The task is to find, among 9 crystals of space group Pm that contain nitrogen, one with a band gap of 1.9 eV (within 0.2 eV). Candidates are calculated one by one using r2SCAN in the unnamed plane-wave code. Before the calculations, each structure was relaxed with PBE.

The table below gives the mean atomic mass of each candidate, which is known beforehand.

| candidate | mean atomic mass (u) |
|---|---|
| ZrSi4GeN8 | 28 |
| Si5PbN8 | 33 |
| TaNb3N4 | 64 |
| Si5GeN8 | 23 |
| ZrHf6TiC2N6 | 82 |
| ZnAl6SiN8 | 23 |
| Hf5GeN8 | 77 |
| Ge5SnN8 | 42 |
| Hf4GeSnN8 | 73 |

For crystals of space group Pm that contain nitrogen, the mean atomic mass and the band gap have mostly moved in opposite directions in earlier results. So we pick candidates with that in mind. We start with ZnAl6SiN8 and get 3.9 eV. That is too high, so next is a crystal with a higher mean atomic mass. This is TaNb3N4, at 64 u, and it gives 0.0 eV. By a linear estimate, the target needs a mean atomic mass of about 44 u. Among the remaining crystals, Ge5SnN8 is closest at 42 u. Its result is 1.7 eV. This is the one. No further candidates are needed.